This experiment searches 8 crystals that contain phosphorus for a Young's modulus of 117.9 GPa, with a tolerance of 4.0 GPa. The Young's modulus of each candidate is obtained separately with PET-MAD-S 1.6 in UPET 0.3.1.

The table below lists the mean nearest-neighbour distance of each candidate, taken from earlier calculations.

```
candidate  structure  mean nearest-neighbour distance (Å)
In4SbAsP2       Pmm2                               2.6156
MgSn2P2         R-3m                               2.6839
Al3AsPN         Imm2                               2.1866
B6AsP5            Cm                               1.9671
In4Sb2AsP       P222                               2.6711
In7As3P4          Cm                               2.5749
K8Sb5P            Cm                               3.1882
In5AsP4         Imm2                               2.5639
```

Among crystals that contain phosphorus, earlier calculations indicate that a larger mean nearest-neighbour distance usually goes with a lower Young's modulus, and the search is guided accordingly.

1. Candidate 1: B6AsP5. Result: 345.8 GPa.
2. The result exceeds the target. The next candidate therefore has a larger mean nearest-neighbour distance: MgSn2P2 (2.6839 Å), which gives 71.4 GPa.
3. Joining the two latest results by a straight line places the target near a mean nearest-neighbour distance of 2.5624 Å. In5AsP4, with 2.5639 Å, is the nearest remaining candidate and yields 74.4 GPa.
4. This is too low, so a crystal with a smaller mean nearest-neighbour distance is taken next: Al3AsPN, with 2.1866 Å. It gives 150.4 GPa.

After four runs, the search was stopped. The selection rule, applied to the data collected, places the required mean nearest-neighbour distance between 2.1866 Å and 2.5639 Å. No untried candidate lies within these bounds. Nearest result: Al3AsPN, with 150.4 GPa.